# Finding the strain along [0001] under uniaxial stress at which ZrPtS4 (P3m1) reaches a target effective hole mass

Here the strain along [0001] under uniaxial stress is varied until the effective hole mass of ZrPtS4 (P3m1) comes to 0.907 mₑ, allowing 0.030 mₑ either way. Each run is a PBE+D3(BJ) calculation in VASP 6.6.1. The set of settings is fixed at -0.8, 0, +0.8 and +1.6 %, and runs outside that set are not possible.

I started at 0 %, which gives 1.152 mₑ.

That is too high, and from one run alone it is not clear which way to go, so a second run is made at +1.6 %. It gives 1.483 mₑ.

Fitting a straight line to the last two runs gives roughly -1.18 %. Taking the nearest available setting, -0.8 %, the result is 0.898 mₑ.

That falls within the tolerance around the target, which ends the search.